Calculations with PBE in VASP 6.6.1 are used to find the biaxial strain in the (010) plane at which the density of MgZnO2 (Pm) is 4.03 g/cm³, within 0.01 g/cm³. Runs can be performed at -2, -1, 0, +1 and +2 % and at no other settings.

Starting at 0 %, the calculation returns 4.11 g/cm³. The current value is too high. It is known that stretching a crystal usually lowers its density. The search therefore moves to +2 %, which yields 4.03 g/cm³. The result is within the tolerance, so the search is complete after two runs.